Which of the films that contain scandium has the wanted electron affinity?

Which of 12 films that contain scandium has an electron affinity of 3.829 eV, within 0.080 eV? The electron affinity is calculated with PBEsol in GPAW 26.7.0, one candidate at a time. Before starting, look at the mean nearest-neighbour distance of the candidates, which earlier calculations provide:

```
candidate,crystal structure,film,mean nearest-neighbour distance (Å)
Sc5AlN6(10-10),P31m,5.4 Å,2.014
ScBN2(11-20),P3m1,6.1 Å,1.613
Sc2GeTe4(100),I-4m2,8.7 Å,2.787
Sc2Al3N5(001),–,"10 Å, Sc at the surface",2.026
ScN(110),rock salt,6.3 Å,2.067
ScInN2(110),P4/mmm,4.6 Å,2.182
Sc2Si2O7(110),C2/m,5.1 Å,1.714
ScAlN2(110),P4/mmm,12.9 Å,2.089
ScTaO4(100),I-4m2,3.9 Å,1.932
Sc2GeTe2Se2(100),Imm2,5.6 Å,2.608
ScInO3(0001),R-3,9.6 Å,2.057
ScAlAsP(100),Pmn2_1,6.1 Å,2.413
```

The choice is guided by earlier results for films that contain scandium, where a larger electron affinity is mostly found together with a larger mean nearest-neighbour distance.

The first candidate is ScTaO4(100), with an electron affinity of 3.227 eV.

Too low. A larger mean nearest-neighbour distance is needed, so ScInN2(110) (2.182 Å) is next, giving 3.797 eV.

ScInN2(110) meets the target of 3.829 eV with 3.797 eV, after two runs.